### A target estimated Vickers hardness among crystals of space group R3m that contain nitrogen

Among 10 crystals of space group R3m that contain nitrogen, we look for an estimated Vickers hardness of 3.01 GPa within 0.10 GPa, computing each candidate with MACE-MPA-0 in MACE 0.3.16.

We take the bulk modulus of each candidate from earlier calculations and collect it in the table below.

| candidate | bulk modulus (GPa) |
|---|---|
| In5P4N | 71 |
| Ga5As2P2N | 75 |
| Al5P4N | 101 |
| In5As2P2N | 66 |
| Ga2In3AsN4 | 97 |
| In5As4N | 59 |
| B5P4N | 173 |
| Al8P7N | 98 |
| Ga5P4N | 82 |
| Al2Ga3As3N2 | 85 |

The choice follows a trend seen in earlier results for crystals of space group R3m that contain nitrogen. Those with a higher bulk modulus mostly also have a higher estimated Vickers hardness.

Candidate one is In5P4N, which yields 4.30 GPa.

The result lies above the target. We move to a lower bulk modulus and choose In5As4N (59 GPa), which yields 2.96 GPa.

The value meets the target of 3.01 GPa within the tolerance, so this crystal is the one we want.